Search among 11 films that contain scandium for an electron affinity of 4.092 eV, tolerance 0.090 eV. Each candidate run separately with PBEsol in VASP.

Known from earlier runs: the band gap of each candidate. See the table.

```
candidate         crystal structure                     film  band gap (eV)
ScInSeS(11-20)                    –   7 Å, Se at the surface            1.0
ScGa2N3(110)                      –  10 Å, Sc at the surface            1.2
Y2ScAlO6(11-20)               P-6m2                    5.3 Å            3.0
Li2ScInO4(100)                I-4m2                   10.6 Å            2.6
ScAl2GaO6(10-10)              P-3m1                    5.4 Å            2.2
LiScO2(001)                P4_12_12                    9.9 Å            3.5
BaScIO2(100)                   Cmcm                    9.1 Å            0.3
ScAlN2(11-20)                  P3m1                    6.7 Å            2.3
ScTlSe2(11-20)                 R-3m                    5.9 Å            0.6
YSc4N5(110)                    C2/m                    9.1 Å            0.5
ScAlCu2O4(010)                 C2/m                    4.5 Å            1.8
```

Among films that contain scandium, earlier results link a larger band gap to a smaller electron affinity in most cases. The choice follows this. First calculation, ScInSeS(11-20): 3.755 eV. This is below the target, so a crystal with a smaller band gap is next: ScTlSe2(11-20), with 0.6 eV. It gives 3.875 eV. Too low a result points to a smaller band gap, and BaScIO2(100), at 0.3 eV, is calculated next, yielding 4.045 eV. That matches the target of 4.092 eV. This is the crystal we looked for.